We have 10 crystals of space group P1 and want one whose Young's modulus is 43.4 GPa, give or take 5.0 GPa. We calculate the Young's modulus for one candidate after another with rigid-ion Morse in LAMMPS.

The table below collects the volume per atom of each candidate, as earlier calculations give it.

```
candidate,volume per atom (Å³)
Ba4Si3GeO12,16.8
Li4Si3GeO10,11.9
MgZn3Si2Ge2O12,11.8
Li2Al2SiGe3O12,10.6
Li2Al2Si3GeO12,10.0
Mg4SiGe2SnO12,11.2
CaMgGe4O10,11.3
TiSiSnO6,15.2
Ba4SiGe3O12,17.3
Li2TiCoO4,9.2
```

We lean on a trend from earlier results. In crystals of space group P1, the ones with a larger volume per atom mostly show a lower Young's modulus, and that tells us where to look. First up is Ba4Si3GeO12. It comes out at 51.0 GPa. Since we're above the target, we try Ba4SiGe3O12, with its larger volume per atom of 17.3 Å³. It gives 45.8 GPa. Here we find it: this is the crystal we are after.